## The share of Al replaced by In at which AlNi (CsCl type) reaches a target lattice parameter a

The aim is to find the share of Al replaced by In that gives AlNi (CsCl type) a lattice parameter a of 4.40 Å, to within 0.02 Å. We run calculations with PET-OMAD-S in UPET 0.3.1 to find it. The runs are limited to 0, 33.3, 66.7 and 100 %.

We begin with a run at 66.7 %. It gives 4.26 Å.

The result is too low. One run is not enough to show the direction. So we also run at 100 %, which gives 4.39 Å.

This is within the tolerance of the target, so the search ends.